## Searching crystals of four elements for a target formation energy

We searched 10 crystals of four elements for a formation energy of −0.78 eV/atom (tolerance 0.07 eV/atom), calculating one candidate after another with r2SCAN in the unnamed code. Earlier calculations give the volume per atom of each candidate:

```
candidate            volume per atom (Å³)
Ga2In2AsP3 (Pmm2)                  23.522
Sc2AlIn3N6 (Cm)                    14.234
TiTaNb2C2 (P3m1)                   13.772
ScGa4In3O12 (C2/m)                 11.388
Ti2TaNbAl4 (I4/mmm)                16.355
Zr2AlRh4Bi (R-3m)                  17.091
Cs2AuPI6 (P4/mmm)                  39.142
BaLaNi2O6 (P4/mmm)                 11.403
Mg3MnZn2O6 (P3m1)                  12.082
AlCuSnAs2 (Pmmm)                   22.519
```

Earlier results for crystals of four elements suggest that the formation energy is mostly higher where the volume per atom is larger, and the search uses this as a guide.

1. The search starts with Ga2In2AsP3, giving −0.41 eV/atom.
2. The value is too high, so the next candidate, AlCuSnAs2, has a smaller volume per atom (22.519 Å³). It yields 0.21 eV/atom.
3. The result for AlCuSnAs2 moved away from the target, against the rule of thumb, so the volume per atom is not all that counts. The search continues. Because the last result is too high, we move to Mg3MnZn2O6, whose volume per atom of 12.082 Å³ is smaller. The calculation yields −2.27 eV/atom.
4. A linear estimate from the last two points suggests a volume per atom near 18.353 Å³. The closest remaining candidate is Zr2AlRh4Bi, at 17.091 Å³, giving −0.80 eV/atom.

So this is the one, and the search is complete after four runs.